To find out which biaxial strain in the plane normal to [001] gives GaCuSe2 (chalcopyrite) an energy above the undeformed crystal of 12 meV/atom, within 1 meV/atom, we carry out a series of PBEsol calculations in the unnamed plane-wave code. Calculations are available only at the following settings: -3, -2.25, -1.5 and -0.75 %.

At -2.25 %, the first run gives 6 meV/atom.

With the result too low, we can rely on a simple physical fact: the energy rises as the crystal is deformed further. The setting that this suggests next is -3 %, and it gives 11 meV/atom. That is close enough to the target of 12 meV/atom, and the search stops.